### Mg4TeSe3 (Cm): finding the biaxial strain in the (001) plane that gives the wanted in-plane stress

Target: an in-plane stress of 1.840 GPa for Mg4TeSe3 (Cm), within 0.200 GPa. To get there, the biaxial strain in the (001) plane is changed and each run is calculated in UPET with PET-MAD-S 1.6. Runs can be done only at -3, -1.5, +1.5 and +3 %.

At −1.5 % the result is −0.956 GPa.

Current value too low. As more stretching needs more tensile stress, +1.5 % is the setting to try now. It gives 0.886 GPa.

The last two runs, joined by a straight line, put the target near +3.1 %. Next is +3 %, the nearest available, with 1.739 GPa.

Target reached, and the search ends after three runs.

All runs described above are listed below in the order they were made.

\begin{tabular}{lr}
\hline
strain (\%) & in-plane stress (GPa) \\
\hline
-1.5 & -0.956 \\
1.5 & 0.886 \\
3 & 1.739 \\
\hline
\end{tabular}